Films with (11-20) faces: a search by ionisation energy

I look among 13 films with (11-20) faces for one with an ionisation energy of 5.5 eV, within 0.1 eV. Each candidate is calculated separately with PBE+D3(BJ) in GPAW. For the structures themselves I relied on a prior relaxation with PBE. The table below lists the band gap of each candidate, taken from earlier calculations.

```
candidate	crystal structure	film	band gap (eV)
Ga2AsP(11-20)	R3m	8.0 Å	1.210
AlInP2(11-20)	R3m	6.1 Å	0.663
HgCdSe2(11-20)	P3m1	8.8 Å	1.090
Cd2AsCl(11-20)	P3m1	6.8 Å	1.037
Mg2SeS(11-20)	P3m1	4.1 Å	3.010
AlGaInAs3(11-20)	P3m1	8.3 Å	1.170
Al2PN(11-20)	P3m1	7.0 Å	1.532
Ga2InSb2P(11-20)	P3m1	4.3 Å	1.395
CdTe(11-20)	wurtzite	4.7 Å	2.423
Al5B5P2N8(11-20)	–	7 Å, P at the surface	1.708
Al5B5As2N8(11-20)	–	7 Å, As at the surface	1.427
ZnSiN2(11-20)	R-3m	7.1 Å	0.177
Ge3Sn(11-20)	R3m	8.5 Å, H-capped	0.728
```

Among films with (11-20) faces, earlier results show that a larger band gap mostly comes with a higher ionisation energy. So I use the band gap to decide which candidate to try.

I begin the search with Al2PN(11-20) and obtain 5.3 eV. The result is below the target. I therefore choose Al5B5P2N8(11-20), with a larger band gap of 1.708 eV, and get 5.3 eV. Since the value is too low, I move to CdTe(11-20), whose band gap is larger at 2.423 eV. The result is 5.5 eV. With this result I have found the crystal I was looking for.